For TiAl2RuW (I4mm), the mean nearest-neighbour distance is to reach 2.6453 Å, within 0.0005 Å. The strain along [100] under uniaxial stress needed for this is found with MACE-MPA-0 calculations in MACE 0.3.16. The available runs are limited to -1, 0, +1 and +2 %.

At +2 %, the first run gives 2.6521 Å. So far the value is too high. It is known that stretching a crystal usually moves its atoms apart. The search therefore moves to +1 %, which gives 2.6485 Å. A straight line through the last two points crosses the target at about +0.1 %. The run at 0 %, the nearest setting, gives 2.6450 Å. With this, the target is reached. Three runs were needed in total.